We searched for the strain along [0001] under uniaxial stress that gave Cd5Te2Se2S (R3m) a uniaxial stress of −0.354 GPa, within 0.040 GPa. The calculations used SevenNet-0 in SevenNet. The answer had to come from runs at -1, -0.5, +0.5 and +1 %. Those were the only settings allowed.

We started at +0.5 %. The result was 0.222 GPa. The current value was too high. The next step followed from the fact that more stretching needs more tensile stress. We chose −0.5 %. It gave −0.219 GPa.

Fitting a straight line to the last two points gave about −0.81 %. At −1 %, the nearest available setting, the value was −0.429 GPa. The target of −0.354 GPa fell between the results for −1 % and −0.5 %. These were neighbours among the settings. Neither came within the tolerance. The search found no setting. The nearest result was −0.429 GPa, for −1 %. A linear estimate put the target at about −0.82 %.